## Search over biaxial strain in its plane for a wanted maximum zone-centre phonon frequency without LO shift of Ge2SeS (single layer)

At which biaxial strain in its plane does the maximum zone-centre phonon frequency without LO shift of Ge2SeS (single layer) reach 316.8 cm⁻¹ within 0.5 cm⁻¹? Determined by calculations with PBE in the unnamed plane-wave code. Only the settings -1, 0, +1 and +2 % are available for runs.

The first run, at 0 %, gives 310.6 cm⁻¹. The result is too low, but a single run does not give the direction. At -1 %: 307.0 cm⁻¹.

The last two runs, joined by a straight line, put the target near +1.7 %. At +2 %, the closest setting available: 316.9 cm⁻¹. The search is complete after three runs, as this result lies within tolerance.